## Finding a target elastic constant C44 within crystals that contain nitrogen

The task is to find, among 9 crystals that contain nitrogen, a crystal whose elastic constant C44 is 71.3 GPa, within 2.0 GPa. Each candidate is calculated in turn with MACE-MPA-0 as implemented in MACE.

Earlier calculations provide the formation energy for every candidate. These values are collected below.

```
candidate,structure,formation energy (eV/atom)
HfTiMoN3,I4mm,-1.299
Ta2Mo2CN,I-4m2,-0.392
HfNb2V3N6,P3m1,-1.107
Ti4CrAlN2,P-6m2,-0.990
TaN,WC type,-1.098
YSc3AlN5,R3m,-1.680
ZrTiNbN3,P3m1,-1.481
AlN,wurtzite,-1.463
ZrTaNb2N4,R-3m,-1.146
```

Earlier results for crystals that contain nitrogen show that those with a higher formation energy mostly have a lower elastic constant C44. This tendency guides the choice among the candidates. For YSc3AlN5, the first candidate, the elastic constant C44 comes out as 130.5 GPa. The value exceeds the target, so we turn to a higher formation energy and calculate Ti4CrAlN2 (-0.990 eV/atom), which yields 90.0 GPa. The result lies above the target. Moving to a higher formation energy, we calculate Ta2Mo2CN (formation energy -0.392 eV/atom) and find 72.5 GPa. No further crystals need to be examined, since this one meets the target within the tolerance.